Search among films that contain lithium for a given ionisation energy

Question: which of 16 films that contain lithium has an ionisation energy of 7.92 eV, within 0.20 eV? The ionisation energy is calculated with PBE in SIESTA, one candidate at a time.

Earlier calculations give the following values of the band gap for the candidates.

<table>
<tr><th>candidate</th><th>crystal structure</th><th>film</th><th>band gap (eV)</th></tr>
<tr><td>LiCuSi4N6(110)</td><td>–</td><td>9 Å, Cu at the surface</td><td>2.5</td></tr>
<tr><td>Na2Li4Te3(110)</td><td>–</td><td>8 Å, Li at the surface</td><td>2.0</td></tr>
<tr><td>LiAg3Br4(010)</td><td>C2/m</td><td>10.2 Å</td><td>1.5</td></tr>
<tr><td>LiNbO3(10-11)</td><td>R-3</td><td>17.3 Å</td><td>3.6</td></tr>
<tr><td>LiAg3Cl4(100)</td><td>C2/m</td><td>12.8 Å</td><td>1.9</td></tr>
<tr><td>Li3Al3Cl2F10(110)</td><td>–</td><td>9 Å, Cl at the surface</td><td>5.2</td></tr>
<tr><td>LiH(110)</td><td>rock salt</td><td>18.3 Å</td><td>3.0</td></tr>
<tr><td>NaLiSi4N6(110)</td><td>–</td><td>9 Å, Na at the surface</td><td>3.3</td></tr>
<tr><td>LiMnAsO4(100)</td><td>I-4</td><td>10.0 Å</td><td>1.7</td></tr>
<tr><td>Li3Al3Br2F10(110)</td><td>–</td><td>9 Å, Br at the surface</td><td>4.5</td></tr>
<tr><td>CaLiAs(10-10)</td><td>P-62m</td><td>6.2 Å</td><td>0.7</td></tr>
<tr><td>LiTaO3(11-20)</td><td>R3c</td><td>5.2 Å</td><td>3.8</td></tr>
<tr><td>LiO2(001)</td><td>Pnnm</td><td>5.3 Å</td><td>0.3</td></tr>
<tr><td>Li2TaNbO6(11-20)</td><td>R-3</td><td>7.8 Å</td><td>2.6</td></tr>
<tr><td>Li2CdSiGe2(11-20)</td><td>R3m</td><td>4.3 Å</td><td>0.5</td></tr>
<tr><td>Na2Li8O5(111)</td><td>–</td><td>13 Å, Na at the surface</td><td>0.6</td></tr>
</table>

For films that contain lithium, earlier results indicate that the ionisation energy is mostly higher when the band gap is larger. This is used to select candidates. The first candidate is LiNbO3(10-11). Its ionisation energy comes out as 7.22 eV. Too low. Moving to a larger band gap, Li3Al3Br2F10(110) (4.5 eV) is calculated next and gives 7.13 eV. The result for Li3Al3Br2F10(110) moved away from the target, against the rule of thumb. The band gap is therefore not all that counts. The search continues. Since the result falls short of the target, the search turns to Li3Al3Cl2F10(110), whose band gap is larger, at 5.2 eV. Its result is 7.97 eV. This meets the target within the tolerance, and the search among the crystals ends here.